Finding a target mean nearest-neighbour distance among crystals of three elements

We look for a crystal with a mean nearest-neighbour distance of 2.49 Å, within 0.03 Å. There are 11 crystals of three elements to choose from. Each candidate is calculated on its own, with SCAN in VASP 6.6.1.

The table below lists the known mean atomic mass of each candidate.

| candidate | structure | mean atomic mass (u) |
|---|---|---|
| Nb2SnC | P6_3/mmc | 79.1 |
| LaMoGe3 | P6_3/mmc | 90.5 |
| GeSn2Pb | Pmm2 | 129.3 |
| SiGeSn | P3m1 | 73.1 |
| TiVN2 | Pmm2 | 31.7 |
| ReW2O9 | P-3m1 | 58.2 |
| TiSnO4 | Cc | 38.4 |
| BaFe2As2 | I4/mmm | 79.8 |
| TaAl2Cu | P4/mmm | 74.6 |
| TaVN2 | Pmm2 | 65.0 |
| Pb3Te2Se | P-3m1 | 159.3 |

Which candidate comes next? For crystals of three elements, earlier results help. A higher mean atomic mass there mostly means a larger mean nearest-neighbour distance. We start with TaVN2. Its mean nearest-neighbour distance comes out as 2.13 Å. The result is too low, so we go to a higher mean atomic mass. The next candidate is LaMoGe3 (mean atomic mass 90.5 u). We get 2.68 Å. We draw a straight line through the last two results. It points to a mean atomic mass of about 81.7 u. The closest remaining crystal is BaFe2As2 (79.8 u). Its result is 2.50 Å. This matches the target of 2.49 Å. The search ends here.